# Reaching a target band gap in MgB2H8 (P4_2nm) by varying the biaxial strain in the (100) plane

At which biaxial strain in the (100) plane does the band gap of MgB2H8 (P4_2nm) come to 6.667 eV, within 0.004 eV? This is determined here by calculations with HSE06@PBE, carried out in GPAW. The calculations start from structures that had previously been relaxed with r2SCAN. Only the settings -1, -0.5, 0, +0.5 and +1 % were available for the runs.

The first run, at −1 %, gives 6.585 eV. The opening run sat at one end of the available settings, and the value it produced was too low. The remaining candidates all lie on one side, so −0.5 % comes next. Its result is 6.600 eV. The direction was correct, but the step fell short. Continuing to 0 % gives 6.627 eV. The last step went in the right direction but not far enough, so the next run is at +0.5 %, further on. It gives 6.648 eV. A linear estimate from the last two results places the target near +0.95 %, so the next run is at +1 %, the closest available setting. It yields 6.669 eV. That value is close enough to the target of 6.667 eV, and no further runs are needed.